Which share of Bi replaced by Sb yields the wanted density in MgBi2O6 (P4_2/mnm)

At what share of Bi replaced by Sb does the density of MgBi2O6 (P4_2/mnm) reach 7.404 g/cm³, within 0.090 g/cm³? Calculations with r2SCAN in the unnamed plane-wave code answer this. Calculations can be done for 0, 25, 50, 75 and 100 % and for no other setting.

At 0 %, the result is 7.809 g/cm³. The value from the first run is too high. That run used an extreme setting, so every remaining setting lies on one side. We try 50 % next and get 6.960 g/cm³. A straight line through the last two runs reaches the target near 24 %. The nearest available setting is 25 %, which gives 7.402 g/cm³. This is within the tolerance. The search ends.